## Exercise: screening crystals that contain lithium for a target band gap

The task is to find, among 10 crystals that contain lithium, a crystal with a band gap of 0.583 eV, within 0.100 eV. The band gap is computed for one candidate after another, using r2SCAN in VASP. Before these calculations, all structures had been relaxed with PBEsol.

Each candidate's mean atomic mass is given below. These values are known before the search begins.

| candidate | structure | mean atomic mass (u) |
|---|---|---|
| Cs2LiTe3 | Cmcm | 109.26 |
| LiTi2BiO6 | R3 | 40.76 |
| Na2Li2ScNbN4 | Pm | 25.38 |
| Li5HfAs2N | P4/mmm | 41.89 |
| Li2NbBiS6 | R-3 | 50.81 |
| LiLaW2Se8 | I-4 | 95.44 |
| LiAlS2 | R3m | 24.51 |
| LiGaS2 | P3m1 | 35.20 |
| LiGaO2 | P4_12_12 | 27.17 |
| Li2TaNb3In2N8 | C222 | 50.95 |

We can use a trend found in earlier results for crystals that contain lithium. In these crystals, the band gap is mostly smaller where the mean atomic mass is higher. That guides our choice. The search begins with Na2Li2ScNbN4, which gives 1.282 eV. We are above the target. We therefore move to a higher mean atomic mass. The candidate LiTi2BiO6 has 40.76 u and gives 2.974 eV. The rule of thumb fails for LiTi2BiO6. Its result lies further from the target. The mean atomic mass is only a rough guide, and we continue. We are above the target. We therefore move to a higher mean atomic mass. The candidate LiLaW2Se8 has 95.44 u and gives 0.575 eV. The result agrees with the target 0.583 eV within the tolerance. The search ends with this crystal after three runs.